The aim was to find the strain along [001] under uniaxial stress at which the Drude plasma energy of YC2 (I4/mmm) reached 7.094 eV, within 0.009 eV. This was done with PBEsol calculations in VASP 6.6.1. The calculations were restricted to the settings -3, -2, -1 and 0 %, and no other values were accessible.

The first run, at 0 %, gave 7.042 eV. Since the first run was at the limit of the range and gave too low a value, every remaining candidate lay on one side of it. The following run used −2 % and returned 7.135 eV.

A linear estimate from the last two runs put the target at about −1.1 %, so the next run was made at the nearest available setting, −1 %. It gave 7.099 eV. The search was therefore finished, having reached 7.094 eV within the tolerance.